# Maximum zone-centre phonon frequency without LO shift target across crystals that contain caesium

Goal: among 11 crystals that contain caesium, find one with a maximum zone-centre phonon frequency without LO shift of 898.01 cm⁻¹, within 30.00 cm⁻¹. Maximum zone-centre phonon frequency without LO shift is calculated one candidate at a time with PBEsol in VASP.

Mean nearest-neighbour distance of the candidates, from earlier calculations:

```
candidate,structure,mean nearest-neighbour distance (Å)
CsCdCl3,cubic perovskite,2.82
CsSrBr3,cubic perovskite,3.20
Cs2ScAgCl6,Fm-3m,2.73
CsAuCl3,I4/mmm,2.59
CsGeI2Br,Cm,2.93
CsLiTa2O6,Pmm2,1.98
Cs2SnF6,Fm-3m,2.27
CsAsF6,R-3,1.93
CsTiTlH6,P3m1,1.97
CsAg2I3,Cmcm,2.98
CsCdSb,P4/nmm,3.22
```

For crystals that contain caesium, a larger mean nearest-neighbour distance has mostly gone with a lower maximum zone-centre phonon frequency without LO shift in earlier results. That trend steers the selection.

First candidate: CsSrBr3. Maximum zone-centre phonon frequency without LO shift: 176.17 cm⁻¹.

The result is below target, so CsAuCl3, with a smaller mean nearest-neighbour distance of 2.59 Å, is next. It gives 334.95 cm⁻¹.

This lies below the target. A crystal with a smaller mean nearest-neighbour distance is tried next: CsTiTlH6, at 1.97 Å. The result is 1574.00 cm⁻¹.

Straight-line estimate for mean nearest-neighbour distance: 2.31 Å. Of the remaining crystals, Cs2SnF6 (2.27 Å) comes closest. Result 538.22 cm⁻¹.

Result too low. Next candidate CsLiTa2O6, mean nearest-neighbour distance 1.98 Å, smaller than before. Result 911.08 cm⁻¹.

Target met. This crystal ends the search after five runs.